This entry seeks a crystal with a defect formation energy of 6.7 eV, within 0.2 eV, among 13 oxygen vacancies in crystals that contain oxygen. Each candidate is calculated in turn with PBEsol, using the unnamed plane-wave code. The table below lists the maximum shift of a host atom for each candidate, taken from earlier calculations.

| candidate | crystal structure | defect | max. shift of a host atom (Å) |
|---|---|---|---|
| Fe2TeSO8F2 | C2 | O vacancy (site 3 of 4), cell of 27 atoms | 0.29 |
| Ca3SiO5 | R3m | O vacancy (site 2 of 9), cell of 26 atoms | 0.31 |
| Li3BiO4 | P2/c | O vacancy (5-fold site), cell of 31 atoms | 0.31 |
| LiTi2O4 | spinel | O vacancy, cell of 27 atoms | 0.10 |
| ScAlO3 | R3c | O vacancy, cell of 39 atoms | 0.05 |
| Si3SnO8 | C2/m | O vacancy (next to 2 Si and 1 Sn), cell of 47 atoms | 0.45 |
| ZnCdSn2O6 | R3 | O vacancy (4-fold site), cell of 39 atoms | 0.28 |
| ScFeO3 | R32 | O vacancy (next to 2 Fe and 2 Sc), cell of 39 atoms | 0.15 |
| SrHfO3 | Pnma | O vacancy (site 1 of 2), cell of 39 atoms | 0.06 |
| K3NbO8 | I-42m | O vacancy (3-fold site), cell of 23 atoms | 0.76 |
| AgAuO | Cmme | O vacancy, cell of 23 atoms | 0.53 |
| SnSiO4 | Cmmm | O vacancy (4-fold site), cell of 23 atoms | 0.83 |
| Na2SeO4 | Fddd | O vacancy, cell of 27 atoms | 0.28 |

Among oxygen vacancies in crystals that contain oxygen, a larger maximum shift of a host atom has mostly gone with a lower defect formation energy in earlier results, and the choice is guided by this.

1. The search begins with the O vacancy in AgAuO, which gives 0.5 eV.
2. With the result below the target, the O vacancy in ScAlO3 follows, having a maximum shift of a host atom of 0.05 Å, which is smaller. Its result is 6.6 eV.

With the target of 6.7 eV met within the tolerance, the search ends here, after two runs, with this crystal.